### Setting the mean nearest-neighbour distance of YCuSO (Pmm2) by biaxial strain in the (001) plane

Calculations with PBEsol in VASP 6.6.1 determine at which biaxial strain in the (001) plane the mean nearest-neighbour distance of YCuSO (Pmm2) reaches 2.194 Å, to within 0.002 Å. No setting other than 0, +0.8, +1.6 and +2.4 % can be run.

A first calculation at +1.6 % returns 2.183 Å.

It is known that stretching a crystal usually moves its atoms apart. The value so far is too low, so the search continues with +2.4 %, which yields 2.195 Å. That result meets the target of 2.194 Å within the tolerance. The search stops after two runs.